# Matching a target density within crystals of space group Pm

Among 11 crystals of space group Pm, the aim is to find one whose density is 4.60 g/cm³, within 0.20 g/cm³. Each candidate is calculated in turn with PET-OMat-S using UPET.

Below, each candidate is listed with its mean atomic mass, which is known beforehand.

| candidate | mean atomic mass (u) |
|---|---|
| Mg2ZnCdS4 | 44 |
| B4Sb2AsP | 49 |
| Ti2W2Si3Ge | 78 |
| ZrHf3Si3Ge | 98 |
| Ni2PdRuSi2Ge2 | 66 |
| In2NiCu4Ag | 81 |
| AlGa5As5P | 65 |
| Ru4Si3Ge | 70 |
| Mg2BeCd2HgSe6 | 80 |
| Cd2Pb2Se3S | 114 |
| Zn8Cd2TeSeS8 | 61 |

In earlier results for crystals of space group Pm, mean atomic mass and density have mostly risen together, a higher mean atomic mass going with a higher density. This helps decide which candidate to try. First, Mg2ZnCdS4 is calculated. Its density is 3.19 g/cm³. Since the value is too low, the search turns to a higher mean atomic mass, choosing Zn8Cd2TeSeS8 (61 u). It gives 4.45 g/cm³. Since the value is within the tolerance, this crystal is the answer, and no further crystals need to be checked.